**Which biaxial strain in the (11-20) plane gives the wanted strain normal to the plane for Zn3Cd2Te2S3 (R3m)**

The strain normal to the plane of Zn3Cd2Te2S3 (R3m) should come to -0.5 %, within 0.1 %. The question is which biaxial strain in the (11-20) plane achieves this. Runs with PBEsol in VASP are used to find out. The search is limited to -1, -0.5, +0.5 and +1 %. Runs cannot be made at any other setting.

The search starts at +1 %. The result is -1.0 %.

So far the result is too low. Since a crystal that is stretched in a plane usually gets thinner across it, the search moves to +0.5 %. That run gives -0.5 %. This is within the tolerance. The search ends.